Search among crystals with the Heusler structure by transverse speed of sound

Calculations with MACE-MPA-0 in MACE are made, candidate by candidate, to find which of 12 crystals with the Heusler structure reaches a transverse speed of sound of 2.49 km/s within 0.08 km/s. Earlier calculations give the mean nearest-neighbour distance of every candidate, as listed in the following table.

| candidate | mean nearest-neighbour distance (Å) |
|---|---|
| NbAlFe2 | 2.566 |
| VAlFe2 | 2.479 |
| FeCo2Si | 2.431 |
| AlRu2W | 2.645 |
| TiTaMo2 | 2.779 |
| TiFe2C | 2.305 |
| LiMg2Ag | 2.889 |
| Al2NiW | 2.597 |
| VRuGe2 | 2.642 |
| ZrAlCu2 | 2.704 |
| TaAlFe2 | 2.561 |
| MnCo2Sb | 2.595 |

Among crystals with the Heusler structure, a larger mean nearest-neighbour distance has mostly gone with a lower transverse speed of sound in earlier results. The choice of candidate is guided by this.

For Al2NiW, the first candidate, a transverse speed of sound of 2.12 km/s is obtained. As the last value lies below the target, TaAlFe2, with a smaller mean nearest-neighbour distance of 2.561 Å, follows. It yields 3.47 km/s. A straight line through the last two results puts the target at a mean nearest-neighbour distance of about 2.587 Å. Of the remaining candidates, MnCo2Sb comes nearest (2.595 Å) and gives 2.48 km/s. This crystal is therefore the one sought, and the search ends after three runs.